Which of these 14 crystals that contain calcium has a formation energy of −1.696 eV/atom, give or take 0.090 eV/atom? We work through them one by one with PBEsol runs in VASP. Each candidate's volume per atom is known from previous calculations and listed below.

| candidate | structure | volume per atom (Å³) |
|---|---|---|
| Ca3Ag3As2P | P3 | 20.15 |
| SrCaTiSnO6 | Pmmm | 12.41 |
| CaTe | rock salt | 31.25 |
| Ca3HfAs2C | P-6m2 | 23.43 |
| Ca4H3F5 | P-43m | 13.17 |
| CaSO4 | I4_1/a | 11.29 |
| Ca2GeO4 | P2_1/c | 14.17 |
| CaLiPb2 | F-43m | 27.57 |
| Ca3AsI3 | Pm-3m | 33.18 |
| Ca2NbBiO6 | I4/m | 13.91 |
| CaPbSe2 | R-3m | 27.13 |
| Ca2AsI | R-3m | 29.89 |
| CaMg2Hg3O6 | C2/m | 14.49 |
| CaGa2 | P6/mmm | 21.28 |

Earlier work on crystals that contain calcium suggests a rule of thumb: where the volume per atom is larger, the formation energy is mostly higher too. We follow it here. Starting with CaSO4: −2.284 eV/atom. Below target. Next is CaMg2Hg3O6, with a larger volume per atom (14.49 Å³). Result: −1.654 eV/atom. That settles it: this is the crystal we were looking for.